**Which biaxial strain in the (001) plane gives HfO2 (rutile) the wanted minimum direct gap**

Which biaxial strain in the (001) plane puts the minimum direct gap of HfO2 (rutile) at 3.88 eV, allowing 0.01 eV either way? Runs with PBEsol in FLEUR provide the answer. Runs were possible at a fixed set of values, namely -0.8, 0, +0.8 and +1.6 %.

The first run, at -0.8 %, gives 4.00 eV. Starting at one end of the range gave a value above the target. The search can now only go in one direction. It continues with +0.8 %. The result there is 3.87 eV.

This meets the target closely enough, and the search ends. Between the runs, an interpolation puts exactly 3.88 eV at about +0.677 %.